# Which of the iodine-doped crystals that contain tellurium has the maximum gap near the Fermi level we want

The goal is to find, among 10 iodine-doped crystals that contain tellurium, one with a maximum gap near the Fermi level of 0.23 eV to within 0.04 eV. We compute the maximum gap near the Fermi level candidate by candidate, using PBE in the unnamed plane-wave code.

The table below lists the distance to the site's neighbours of each candidate, known from earlier calculations.

| candidate | crystal structure | defect | mean distance to neighbours (Å) |
|---|---|---|---|
| SnPbTeS | R3m | I-doped, cell of 28 atoms | 3.3976 |
| GeSb2Te4 | R3m | I-doped, cell of 28 atoms | 3.2281 |
| MnZn2Te3 | Imm2 | I-doped, cell of 36 atoms | 2.9038 |
| Zn4Cd2Te3S3 | Cm | I-doped, cell of 36 atoms | 2.9110 |
| Cd2TeSe | R3m | I-doped, cell of 28 atoms | 3.1289 |
| SnPb4Te2Se3 | Cm | I-doped, cell of 30 atoms | 3.4301 |
| Bi2Sb2As2Te7Se2 | – | I-doped, sheet, cell of 30 atoms | 3.3247 |
| BeCdTeSe | P3m1 | I-doped, cell of 36 atoms | 2.4843 |
| Sb4Te4SeS | P1 | I-doped, cell of 30 atoms | 3.2905 |
| HgTe | P3_221 | I-doped, cell of 24 atoms | 3.0074 |

Earlier results for iodine-doped crystals that contain tellurium show that those with a larger distance to the site's neighbours mostly have a smaller maximum gap near the Fermi level, so we use that to choose.

The first candidate is I-doped Zn4Cd2Te3S3, and it gives 0.47 eV. The result exceeds the target, and the search turns to a larger distance to the site's neighbours. The choice is I-doped Cd2TeSe, at 3.1289 Å, which yields 0.23 eV. This is the crystal that meets 0.23 eV, and we stop.